Among 10 crystals of space group P1, one with a volume per atom of 19.2 Å³ is wanted, to within 0.7 Å³. The volume per atom is obtained for each candidate in turn with PET-OMAD-S, using UPET.

The table below gives the known mean atomic mass of each candidate.

| candidate | mean atomic mass (u) |
|---|---|
| CdCu2SnTe4 | 108.6 |
| Zn4PC4N7 | 27.4 |
| AlGa2In3Sb6 | 103.5 |
| ScAl6GaN8 | 24.3 |
| TaNbSb2 | 129.3 |
| Al2Ga3InAs4P2 | 61.6 |
| Si5GeSn2 | 56.3 |
| Mg4HfSi2SnN8 | 35.2 |
| AlIn5AsP5 | 69.2 |
| Si5Ge3 | 44.8 |

Among crystals of space group P1, a higher mean atomic mass has mostly gone with a larger volume per atom in earlier results, and the choice of candidates is guided by this. For Al2Ga3InAs4P2, the first candidate, the volume per atom comes out at 22.7 Å³. Too high, so the search moves to a lower mean atomic mass. Si5Ge3, at 44.8 u, yields 18.9 Å³. This is the crystal sought, as its value is close enough to 19.2 Å³.